At what biaxial strain in the (0001) plane is the minimum direct gap of Al2Ga3InN6 (R3) 3.491 eV, to within 0.020 eV? We find out with HSE06@PBE calculations in GPAW 26.7.0. Structure relaxation precedes these calculations and uses PBEsol. Runs are possible only at -3, -1.5, 0, +1.5 and +3 %.

Starting at −1.5 %, the calculation returns 3.429 eV. The result falls short of the target. With one run the direction is unknown, so the next run uses +1.5 %, which gives 3.002 eV. The value moved away from the target. We turn around and try −3 %, which gives 3.477 eV. This lies within the tolerance, so the search ends after three runs.